Young's modulus across crystals of three elements: looking for a match to the target

This entry follows a search among 8 crystals of three elements for a Young's modulus of 283.6 GPa, to within 7.0 GPa. Each candidate was calculated in turn with PBEsol in VASP 6.6.1.

Below, each candidate is listed with its volume per atom as found in earlier calculations.

```
candidate         structure  volume per atom (Å³)
Al3FeNi2              P-3m1                11.614
Ca2AgPd2               Immm                21.245
AlCuRh2              P4/mmm                12.812
Ge4Te3S                 R3m                25.200
CaSnTe2              P4/mmm                31.450
ZrNiGe               P6_3mc                15.530
LiGaC          half-Heusler                10.002
SrHfSe3    cubic perovskite                27.240
```

Among crystals of three elements, a larger volume per atom has mostly gone with a lower Young's modulus in earlier results, and the search uses this.

1. Starting with Al3FeNi2, the calculated Young's modulus is 156.2 GPa.
2. Below the target, so the search turns to a smaller volume per atom. For LiGaC, with a volume per atom of 10.002 Å³, the result is 284.3 GPa.

This crystal meets the target of 283.6 GPa and is the one we wanted. The search took two runs.